### Finding the share of Ta replaced by V that gives TaN (WC type) the wanted mean nearest-neighbour distance

I want to know at what share of Ta replaced by V the mean nearest-neighbour distance of TaN (WC type) comes to 2.061 Å, within 0.010 Å, and I determine this from HSE06 calculations run in the unnamed plane-wave code. I can run the calculation at 0, 33.3, 66.7 and 100 % and at no other setting.

A first calculation at 33.3 % yields 2.156 Å. Too high. A single run gives no direction, so I added a run at 100 % and got 2.036 Å. The runs at 33.3 % and 100 % bracket the target. The next run, at 66.7 %, gives 2.087 Å. I have to report that none of the settings fits. 66.7 % and 100 % are neighbours and bracket 2.061 Å, but both are outside tolerance. Of the two, 100 % is closer at 2.036 Å. A linear estimate between them gives about 84 %.